Finding the shear strain between [100] and [010] that gives HfTi3Si8 (Amm2) the wanted mean nearest-neighbour distance

For HfTi3Si8 (Amm2), I'm looking for the shear strain between [100] and [010] that gives a mean nearest-neighbour distance of 2.480 Å ± 0.003 Å, using PET-OMAD-S in UPET. For this check, the available settings are 0, +2.25, +4.5 and +6.75 %, so the answer has to come from one of those.

First run at 0 %: 2.497 Å. First run: an extreme setting, and the value is too high. There is nothing further out in that direction, so the search moves the other way. +4.5 % gives 2.460 Å. The last two runs, joined by a straight line, hit the target at roughly +2.1 %. +2.25 % is the nearest setting I can use, and it gives 2.479 Å. This one is inside the tolerance, and the search ends with three runs.